We want the pressure at which Ti2Ta3NbC6 (C2) has a density of 10.503 g/cm³, to within 0.030 g/cm³. To find it we run MACE-MPA-0 in MACE 0.3.16 at several settings. Calculations can be done at 0, 5, 10 and 20 GPa, and at no other setting.

The first run, at 0 GPa, gives 10.218 g/cm³. Our last value was too low, and since pressure raises the density, we know where to look next. The run at 5 GPa gives 10.369 g/cm³. A straight line through the last two runs reaches the target at about 9.4 GPa. The nearest setting we can use is 10 GPa, and it gives 10.513 g/cm³. That is within the tolerance, so the search ends here.

Below is the full list of runs, in the same order as they were made.

```
pressure (GPa)  density (g/cm³)
0                        10.218
5                        10.369
10                       10.513
```